Target: a minimum optical phonon frequency of 86.39 cm⁻¹ for Sc2ZnPb (P4/mmm), within 1.00 cm⁻¹. Calculations with PBEsol in CP2K 2026.2 search over strain along [100] under uniaxial stress. Only the settings 0, +1.5, +3 and +4.5 % are available for runs.

At +1.5 %, the result is 81.88 cm⁻¹. One run cannot tell which way raises the value. A run at +4.5 % gives 60.27 cm⁻¹.

Wrong direction. The next run, at 0 % on the other side, gives 85.85 cm⁻¹. That is close enough to 86.39 cm⁻¹, within tolerance, so no further run is made.